Finding a crystal with a chosen band gap among crystals that contain oxygen

Which of 13 crystals that contain oxygen has a band gap of 3.96 eV, within 0.20 eV? We calculate the band gap for one candidate at a time. Each run uses PBE in SIESTA 5.4.2.

Earlier calculations give the mean nearest-neighbour distance of every candidate. These values are listed below.

\begin{tabular}{lr}
\hline
candidate & mean nearest-neighbour distance (Å) \\
\hline
Li2MgPbP2O8 (P-3) & 1.7565 \\
ZrTiSi2O8 (P3) & 1.7235 \\
Mn3IrO (P-4m2) & 2.1184 \\
Sc2AlGaO6 (P-6m2) & 1.9631 \\
CsNa2BO3 (Pmmn) & 1.9105 \\
Na2CO3 (C2/m) & 1.6984 \\
Ca2RuSnO6 (I4/m) & 2.1004 \\
K6Br4O (R-3c) & 2.8871 \\
SrPbBi4O8 (Amm2) & 2.4113 \\
CdO (rock salt) & 2.3730 \\
TiWO5 (Amm2) & 1.8937 \\
Ba2TaMnO6 (P4/mmm) & 2.1614 \\
MnCdO2 (Pmmm) & 2.3163 \\
\hline
\end{tabular}

The choice is guided by earlier results for crystals that contain oxygen. In those, the mean nearest-neighbour distance and the band gap mostly move in opposite directions. A larger mean nearest-neighbour distance therefore points to a smaller band gap.

The first candidate is TiWO5. Its band gap comes out as 0.00 eV.

The result is below the target. The next candidate should have a smaller mean nearest-neighbour distance. We take Na2CO3, whose mean nearest-neighbour distance is 1.6984 Å. It gives 3.90 eV.

The tolerance is met. We have found the crystal we were looking for.